## Volume per atom across crystals that contain arsenic: search for a target value

We search 13 crystals that contain arsenic for a volume per atom of 13.9 Å³, within 0.6 Å³, running r2SCAN+D3(BJ) in the unnamed plane-wave code on a single candidate at each step. We already know the mean atomic mass of each candidate. The values follow.

```
candidate      structure  mean atomic mass (u)
TiNbAsC           P4/mmm                  56.9
BiAsTe3             C2/m                 133.3
Ga2In2Sb3As           Cm                 101.2
Al2AsP             P-4m2                  40.0
In5AsP4             Imm2                  77.3
AsPTe3              C2/m                  97.7
Ge2As2O           Cmc2_1                  62.2
As2TeH4C          P2_1/c                  36.7
Mg3As2             Pn-3m                  44.6
AsPN2F4               Cm                  26.2
AlAs         zinc blende                  51.0
In5AsP3N            Imm2                  75.6
As2S3               C2/m                  49.2
```

The choice follows a trend in earlier results for crystals that contain arsenic: where the mean atomic mass is higher, the volume per atom is mostly larger as well. The search begins with Al2AsP. Its volume per atom comes out at 21.4 Å³. This is too high, so the next candidate has a lower mean atomic mass: AsPN2F4, at 26.2 u. It gives 14.1 Å³. With 14.1 Å³, AsPN2F4 falls within the tolerance, and the search stops after two runs.